Finding among crystals that contain tantalum a crystal with a target maximum zone-centre phonon frequency without LO shift

We searched among 11 crystals that contain tantalum for one with a maximum zone-centre phonon frequency without LO shift of 527 cm⁻¹, within 20 cm⁻¹, calculating the maximum zone-centre phonon frequency without LO shift of one candidate at a time with PET-OMat-S in UPET 0.3.1. From earlier calculations, the mean nearest-neighbour distance was available for all candidates, as shown here.

```
candidate,mean nearest-neighbour distance (Å)
TaNbC2 (Pmm2),2.273
TaAlFe2 (Heusler),2.556
Ta3Co2NiSi3 (P3m1),2.396
TaVCN (P3m1),2.145
Ti2TaRu4W (P4/mmm),2.696
TaNb3P4 (Cmmm),2.537
Ta2Nb3N5 (P-6m2),2.236
KBaTa2O6 (Fm-3m),2.209
TaAl2 (fluorite),2.718
TaVNi4 (Pmmn),2.496
Ta2Nb3N5 (R-3m),2.201
```

The choice was guided by earlier results for crystals that contain tantalum: among them, a larger mean nearest-neighbour distance mostly came with a lower maximum zone-centre phonon frequency without LO shift. The first candidate was Ti2TaRu4W, whose maximum zone-centre phonon frequency without LO shift came out as 262 cm⁻¹. The value lay below the target, so the search moved to a smaller mean nearest-neighbour distance. For Ta3Co2NiSi3, with 2.396 Å, the calculation gave 349 cm⁻¹. The last value fell short of the target, so Ta2Nb3N5 (R-3m), with its smaller mean nearest-neighbour distance of 2.201 Å, was calculated next, giving 528 cm⁻¹. With the value inside the tolerance around the target of 527 cm⁻¹, this crystal was the answer, found after three runs.